**Adjustment of pressure to set the lattice parameter a of La2PdO4 (I4/mmm)**

At which pressure does the lattice parameter a of La2PdO4 (I4/mmm) come to 4.068 Å, within 0.003 Å? Runs with PET-OMat-S in UPET were made to find out. Only the settings 0, 2, 4, 6 and 8 GPa were available for the runs.

The run at 2 GPa came first and gave 4.074 Å.

The result up to this point was too high, and pressure usually shortens the lattice parameters. The search therefore went on with 4 GPa, which gave 4.059 Å.

No setting met the tolerance. The target of 4.068 Å lay between the results for the neighbouring settings 2 GPa and 4 GPa, but neither was close enough. The closer of the two was 2 GPa, with 4.074 Å. A straight line between the two results reached the target at about 2.8 GPa.